Reaching a wanted volume per atom in KTaO3 (cubic perovskite) by adjusting the biaxial strain in the (001) plane

Our aim is to find the biaxial strain in the (001) plane at which KTaO3 (cubic perovskite) has a volume per atom of 12.20 Å³, within 0.04 Å³. To this end we carry out a series of PBEsol calculations in VASP 6.6.1. In answering this, we are restricted to the settings at which a run can be made, namely -3, -2, -1 and 0 %.

The first run, at 0 %, gives 12.71 Å³. To correct a value that is too high, we use the fact that stretching a crystal usually gives it more volume. It points to -2 % as the next setting, for which we find 12.29 Å³. Since the last step helped but did not reach the target, we go further, to -3 %, where the calculation gives 12.09 Å³. The search ends without a setting that hits the target. The results for the neighbouring settings -3 % and -2 % bracket 12.20 Å³, but neither lies within the tolerance. Interpolating linearly between them, the target would be reached at about -2.5 %, while the closest actual result is that of -2 %, 12.29 Å³.